This section looks for a crystal among 13 crystals of space group P2/m that contain oxygen whose maximum zone-centre phonon frequency without LO shift is 657.2 cm⁻¹, within 10.0 cm⁻¹. Candidates are calculated one after another with PET-OMat-S in UPET 0.3.1. From earlier calculations, the candidates have the following values of the volume per atom.

| candidate | volume per atom (Å³) |
|---|---|
| LiV2AgO4 | 12.5 |
| Hf3WO8 | 12.6 |
| Ta3NbO8 | 12.1 |
| Ta3IrO8 | 11.9 |
| WMoSO9 | 13.5 |
| TiTa3O8 | 11.7 |
| LiNi2AgO4 | 9.9 |
| ZrHf3O8 | 12.8 |
| WMoTeO9 | 15.2 |
| Hf3NbO8 | 12.6 |
| ReWMoO9 | 15.3 |
| WTeO6 | 15.3 |
| ReMoO6 | 15.2 |

Within crystals of space group P2/m that contain oxygen, earlier results point to a higher maximum zone-centre phonon frequency without LO shift for those with a larger volume per atom, in most cases. This serves as a guide in the search.

The first candidate is ReWMoO9, and its maximum zone-centre phonon frequency without LO shift comes out as 903.0 cm⁻¹. The result exceeds the target. Moving to a smaller volume per atom, the next candidate is Ta3NbO8 (12.1 Å³), which gives 705.0 cm⁻¹. Drawing a straight line through the last two points, the target lies near a volume per atom of 11.3 Å³. The closest candidate left is TiTa3O8, at 11.7 Å³, with a result of 686.0 cm⁻¹. That is too high, so a crystal with a smaller volume per atom comes next: LiNi2AgO4, with 9.9 Å³. It gives 514.1 cm⁻¹. No crystal was found. The search rule, together with the values computed so far, places the wanted volume per atom between 9.9 Å³ and 11.7 Å³. None of the candidates not yet computed lies in this window. For reference, the nearest result was that of TiTa3O8: 686.0 cm⁻¹.